Finding the biaxial strain in the (0001) plane at which TiCd2SnO6 (R3) reaches a given in-plane stress

Consider TiCd2SnO6 (R3). Calculations with PBEsol in VASP are used to find the biaxial strain in the (0001) plane at which its in-plane stress equals 3.06 GPa, to within 0.60 GPa. Only the settings -2, -1, +1 and +2 % are open to calculation, so the search proceeds over this list alone.

Starting at +2 %, we find 5.97 GPa. So far the value is too high. Since more stretching needs more tensile stress, the next setting should lie on the side that corrects this, and we therefore try +1 %, which gives 3.03 GPa.

That is close enough to 3.06 GPa to meet the tolerance, and the search is therefore finished. An interpolation between the runs places the exact value of 3.06 GPa at about +1.01 %.